In this part I wanted to find out which of 8 crystals of four elements has a formation energy of -0.79 eV/atom, within 0.09 eV/atom. I calculated the formation energy for one candidate at a time with PBEsol in Quantum ESPRESSO.

From earlier calculations, I already knew the volume per atom of each candidate. These values are listed here:

```
candidate,structure,volume per atom (Å³)
RbNaTa4O12,F-43m,15.9
BaZrAl2O6,P4/mmm,10.5
Mg5HgTe4Se2,P3m1,31.1
Sc2TaNbO8,Immm,11.8
Ta2WCN2,P-6m2,10.6
Sr2NbSbTe6,P-3m1,33.9
ScAl2InN4,I-4,12.4
KNaWCl6,F-43m,24.4
```

I chose the next candidate based on earlier results for crystals of four elements, where a larger volume per atom usually comes with a higher formation energy.

The first candidate I calculated was Sr2NbSbTe6, and its formation energy came out as -0.55 eV/atom. The value was too high. I therefore picked Mg5HgTe4Se2, with a smaller volume per atom of 31.1 Å³, and got -0.81 eV/atom. So this is the crystal I was searching for, and I stopped at this point.